In this exercise we ask at which pressure the density of WMoSe2S2 (P-6m2) reaches 8.14 g/cm³, within 0.04 g/cm³. We answer the question with PBE+D3(BJ) calculations in GPAW 26.7.0. The calculations in this exercise can only be run at the following settings: 0, 2, 4, 6 and 8 GPa.

The first calculation, at 0 GPa, yields 7.52 g/cm³. Since the value is too low and pressure raises the density, there is no need to test settings on the other side. The next run, at 4 GPa, produces 7.98 g/cm³. A straight line through the last two runs reaches the target at about 5.4 GPa. The nearest available setting is 6 GPa, and it gives 8.15 g/cm³. This result is within the tolerance, which completes the search.